Determination of the biaxial strain in the (0001) plane at which ScGa2InO6 (R3) attains a given band gap

The band gap of ScGa2InO6 (R3) is to be brought to 3.132 eV, with a tolerance of 0.006 eV, by varying the biaxial strain in the (0001) plane. All values are obtained from LDA calculations in Quantum ESPRESSO. Only a limited set of settings is available for the calculations, namely -1.5, -1, -0.5 and 0 %.

At -0.5 %, the calculation yields 3.065 eV.

The value falls short of the target, but one run does not show which way to go. A further run at 0 % is made, and 3.013 eV is obtained.

The linear estimate from the last two runs is about -1.14 %. Since -1 % is the nearest available setting, it is chosen, and it gives 3.099 eV.

A straight line through the last two runs reaches the target at about -1.38 %. The nearest available setting is -1.5 %, which gives 3.129 eV.

The target of 3.132 eV is thus met within the tolerance, and the search is complete after four runs.